**Tuning the minimum direct gap of SiGeSn2O8 (P2/m) by biaxial strain in the (001) plane**

We seek the biaxial strain in the (001) plane that brings the minimum direct gap of SiGeSn2O8 (P2/m) to 3.799 eV. The tolerance is 0.020 eV. Calculations use HSE06 in VASP 6.6.1. Structural relaxation was done separately, with PBEsol. Calculations are available only at -3, -2, -1 and 0 %.

The first run, at -1 %, gives 3.435 eV. The value lies below the target. A second run, at -3 %, gives 3.790 eV and shows the direction. The target is reached at -3 %, with 3.790 eV. In total, we made two runs.